The aim is to find the pressure that brings the volume per atom of Mg2ZnCdO4 (P3m1) to 12.24 Å³ within 0.03 Å³, using LDA calculations performed in the unnamed code. The available runs are restricted to the settings 0, 1.5, 3 and 6 GPa.

The first run, at 0 GPa, gives 12.37 Å³. It is known that pressure lowers the volume per atom. With the present value too high, the appropriate next setting is 1.5 GPa, and it gives 12.23 Å³.

The value is within the tolerance of the target, so the search stops here, after two runs in total. The setting for exactly 12.24 Å³, interpolated between the runs, is about 1.39 GPa.